Here I looked for the biaxial strain in the (11-20) plane that gives TaP (WC type) a volume per atom of 15.55 Å³, allowing a deviation of 0.02 Å³. All runs used r2SCAN in VASP. Keep in mind that we can only run the calculations at -2.25, -1.5, -0.75 and 0 %, so the answer has to be one of those settings.

The first run, at 0 %, gives 15.80 Å³.

The current result is too high, and stretching a crystal usually gives it more volume. Putting those two together, the next setting to try was −0.75 %. It gave 15.67 Å³.

A linear estimate from the last two runs suggests −1.44 %. I ran the nearest available setting, −1.5 %, and got 15.55 Å³.

Since this is within the tolerance, the search is finished, with three runs in total.